Suppose we want a crystal with a formation energy of -0.998 eV/atom, give or take 0.030 eV/atom, among 11 crystals that contain tantalum. We calculate the formation energy of the candidates one by one with PET-OMat-S, using UPET 0.3.1. The following table gives, for each candidate, the mean nearest-neighbour distance found in earlier calculations.

| candidate | structure | mean nearest-neighbour distance (Å) |
|---|---|---|
| ZrHf4Ta3Si8 | Pmm2 | 2.66 |
| Ta3Nb2VN6 | P-6 | 2.07 |
| TaV3N4 | R-3m | 2.09 |
| Ti2Ta4NbVB8 | C2/m | 2.25 |
| Ta6AlGa | Pm-3 | 2.67 |
| Ta3W2C5 | C2/m | 2.19 |
| Ti2TaRu4W | P4/mmm | 2.70 |
| Ti2Ta2Si3Ge | Pm | 2.67 |
| TiTa2C3 | C2/m | 2.19 |
| Ta2NbC3 | C2/c | 2.23 |
| LaMg2TaN4 | I-4m2 | 2.19 |

Earlier results for crystals that contain tantalum show that those with a larger mean nearest-neighbour distance mostly have a higher formation energy. We used this to guide our choice of candidates.

We start with Ti2TaRu4W. Its formation energy is -0.350 eV/atom.

The result is above the target. Following the rule of thumb, we turn to a smaller mean nearest-neighbour distance and try Ta3W2C5 (2.19 Å), which gives -0.276 eV/atom.

With Ta3W2C5, the value went the wrong way, contrary to what the rule of thumb suggests. Evidently the mean nearest-neighbour distance alone does not decide the outcome. We carry on. We need to bring the value down, so the next crystal should have a smaller mean nearest-neighbour distance. We pick Ta3Nb2VN6 (2.07 Å) and get -1.074 eV/atom.

If the result changes linearly with the mean nearest-neighbour distance through the last two points, the target lies at about 2.08 Å. We therefore take TaV3N4, whose mean nearest-neighbour distance of 2.09 Å is the closest left, and get -1.003 eV/atom.

With this result the crystal meets the requirement, and the search stops.